Sought: the pressure that brings the mean nearest-neighbour distance of HfPtTe4 (P2/m) to 2.750 Å, within 0.001 Å. Each run uses r2SCAN+D3(BJ) in VASP 6.6.1. The available settings are 0, 1, 2 and 4 GPa. No other setting can be run.

First, 0 GPa: the run gives 2.755 Å. It is known that pressure usually brings the atoms closer together. Because the current value is too high, the next run used 2 GPa and obtained 2.745 Å. A linear estimate puts the target at roughly 1.0 GPa, so the next run is at 1 GPa, the closest setting. It gives 2.750 Å. That result is within the tolerance, and the search stops after three runs.

For reference, the runs described so far are listed below in the order of their execution.

| pressure (GPa) | mean nearest-neighbour distance (Å) |
|---|---|
| 0 | 2.755 |
| 2 | 2.745 |
| 1 | 2.750 |